**Screening crystals that contain gallium for a target minimum direct gap**

I looked for a minimum direct gap of 1.12 eV, within 0.07 eV, among 8 crystals that contain gallium. Each candidate was calculated in turn, using PBEsol+D3(BJ) in Quantum ESPRESSO. Below is what earlier calculations give for the volume per atom of each candidate.

| candidate | structure | volume per atom (Å³) |
|---|---|---|
| GaP | zinc blende | 19.60 |
| GaAlAs2 | P-4m2 | 22.18 |
| GaAlN2 | P-4m2 | 10.75 |
| GaN | zinc blende | 11.20 |
| GaAlSb2 | P-4m2 | 27.94 |
| GaAlP2 | P3m1 | 19.76 |
| GaN | rock salt | 9.22 |
| GaAlP2 | P-4m2 | 19.77 |

Earlier results help here. For crystals that contain gallium, those with a larger volume per atom mostly show a smaller minimum direct gap. So the volume per atom guides the search.

The first run was for GaAlSb2. It gave a minimum direct gap of 0.63 eV.

That is too low, so I picked a crystal with a smaller volume per atom: GaAlAs2, at 22.18 Å³. It gave 1.15 eV.

This one fits, so I stopped here.